Which of the crystals that contain hafnium has the required band gap

We searched 10 crystals that contain hafnium for a band gap of 4.04 eV (tolerance 0.10 eV), calculating one candidate after another with r2SCAN in Quantum ESPRESSO. All structures were relaxed with PBEsol before these calculations. The candidates with their known mean atomic mass:

```
candidate	structure	mean atomic mass (u)
Hf2VRh	P4/mmm	128
Ca2ZrHfO6	Fm-3m	45
BaNaHfNbO6	F-43m	53
HfTiWMoSi4	Pmm2	77
HfTiO4	P4/nbm	48
HfTi3O8	P-4m2	38
ZrHf2TiN4	Cmmm	69
HfPtSi	half-Heusler	134
HfSiO4	Cmmm	45
HfTiO4	P2_12_12	48
```

Earlier results for crystals that contain hafnium suggest that the band gap is mostly smaller where the mean atomic mass is higher, and the search uses this as a guide. The search starts with ZrHf2TiN4, giving 0.00 eV. Too low. A lower mean atomic mass should help, so Ca2ZrHfO6 (45 u) comes next, giving 4.03 eV. So this is the one, and the search is complete after two runs.